We require the biaxial strain in the (001) plane that brings the density of BaSb2 (P2_1/m) to 5.883 g/cm³ (tolerance 0.010 g/cm³). Runs were made with VASP 6.6.1 at the r2SCAN level. The settings that can be calculated are -1.5, 0, +1.5 and +3 %. Values in between cannot be run.

A first calculation at 0 % yields 5.824 g/cm³. The result stands too low, and stretching a crystal usually lowers its density. On that basis −1.5 % is chosen next and gives 5.888 g/cm³. The value falls within tolerance, which concludes the search after two runs.